We want the strain normal to the plane of SnPb4Se5 (I4/mmm) to be 0.159 %, give or take 0.030 %. The setting we change is the biaxial strain in the (001) plane. Each run is a PET-OMAD-S calculation in UPET 0.3.1. The calculations can be done at -2, -1, +1 and +2 %. No other settings are available.

Our first setting is +2 %. It gives -0.330 %.

The last value was too low. Since a crystal that is stretched in a plane usually gets thinner across it, the right move is toward +1 %. The result there is -0.166 %.

From the last two runs, a linear estimate puts the target at about -1.0 %. We take -1 %, the closest available. It gives 0.148 %.

Good, that is within the tolerance. No more runs are needed.